For Si3GeC4 (Cm), the volume per atom should be 11.498 Å³, within 0.030 Å³. Which biaxial strain in the (001) plane gives this? GFN1-xTB calculations in tblite 0.8.0 are used to find out. Runs are possible only at -2, -1, 0, +1 and +2 %.

At 0 %, the first run gives 11.813 Å³. At this point the value is too high. The next setting follows from a known fact: stretching a crystal usually gives it more volume. So we take -1 %. This gives 11.647 Å³.

The last two runs give a straight line. It reaches the target at about -1.9 %. We run at -2 %, the nearest setting, and get 11.483 Å³. This meets the target 11.498 Å³. No further runs are needed.